Which biaxial strain in the (001) plane gives CaPd2Ge2 (I4/mmm) the mean nearest-neighbour distance we want?

Using r2SCAN in VASP 6.6.1, I look for the biaxial strain in the (001) plane at which the mean nearest-neighbour distance of CaPd2Ge2 (I4/mmm) equals 2.6729 Å, within 0.0010 Å. I can only run the calculations at -1.5, 0, +1.5 and +3 %, so the answer must be picked from these settings.

My first run, at 0 %, gives 2.6604 Å. With the value too low, I look at what we know: stretching a crystal usually moves its atoms apart. This points me to +1.5 %, and that run gives 2.6705 Å. The last step went the right way but not far enough, so I go further, to +3 %. This gives 2.6732 Å. This is within the tolerance of the target, so I stop here after three runs. Exactly 2.6729 Å would lie at about +2.83 %, interpolating between the runs.

The table below lists all the runs I have just described, in the order in which I made them.

| strain (%) | mean nearest-neighbour distance (Å) |
|---|---|
| 0 | 2.6604 |
| 1.5 | 2.6705 |
| 3 | 2.6732 |